**Setting the mean nearest-neighbour distance of ZnGaAgSe3 (Cm) by adjusting the thickness of a film with (010) faces**

Problem: find the thickness of a film with (010) faces for which the mean nearest-neighbour distance of ZnGaAgSe3 (Cm) is 2.389 Å, within 0.002 Å. Method: calculations with HSE06, carried out in the unnamed plane-wave code. Keep in mind that the crystal can be computed at 4, 6, 8 and 10 Å only.

We start at 8 Å. The result is 2.419 Å. The first result exceeds the target. A second point is needed to see the direction, so we calculate at 6 Å and get 2.416 Å. We are moving the right way but have not arrived yet, so we continue to 4 Å. The result is 2.390 Å. The search is therefore complete after three runs, with the result within the tolerance.